Among crystals of four elements, a crystal with the wanted effective electron mass

The task is to find, among 10 crystals of four elements, a crystal with an effective electron mass of 0.158 mₑ within 0.010 mₑ. We calculate one candidate after another with PBEsol, using FLEUR. Before these calculations, we relax the crystal structures with HSE06.

From earlier calculations, I already know the minimum direct gap of every candidate:

```json
[
  {"candidate": "ScTaSn2O6 (Fm-3m)", "minimum direct gap (eV)": 1.78},
  {"candidate": "Ga2CuPS2 (I-4m2)", "minimum direct gap (eV)": 0.36},
  {"candidate": "BeCdSi2As4 (I-4)", "minimum direct gap (eV)": 1.17},
  {"candidate": "YMgNO (P4/mmm)", "minimum direct gap (eV)": 0.99},
  {"candidate": "Lu2CdSiO6 (R-3)", "minimum direct gap (eV)": 3.62},
  {"candidate": "LuMgNO (P4/mmm)", "minimum direct gap (eV)": 0.81},
  {"candidate": "La2ScAlO6 (C2/m)", "minimum direct gap (eV)": 4.04},
  {"candidate": "Mg5HgSe2S4 (P3m1)", "minimum direct gap (eV)": 1.19},
  {"candidate": "Lu2ScAlO6 (C2/m)", "minimum direct gap (eV)": 3.83},
  {"candidate": "ScCdPS (R3m)", "minimum direct gap (eV)": 2.05}
]
```

The choice follows a trend from earlier results. In crystals of four elements, the effective electron mass is mostly larger when the minimum direct gap is larger.

1. The search opens with La2ScAlO6, which gives 0.938 mₑ.
2. This is above the target, so we pick a crystal with a smaller minimum direct gap next: Ga2CuPS2, with a minimum direct gap of 0.36 eV. It gives 0.111 mₑ.
3. From a linear estimate based on the last two results, we expect the target near a minimum direct gap of 0.57 eV. The nearest remaining candidate is LuMgNO, at 0.81 eV, which yields 0.185 mₑ.

The search toward the target of 0.158 mₑ ends without a match. Based on the results and the rule I follow, the minimum direct gap should lie between 0.36 eV and 0.81 eV, but none of the candidates I have not yet tried falls there. The closest value belongs to LuMgNO: 0.185 mₑ.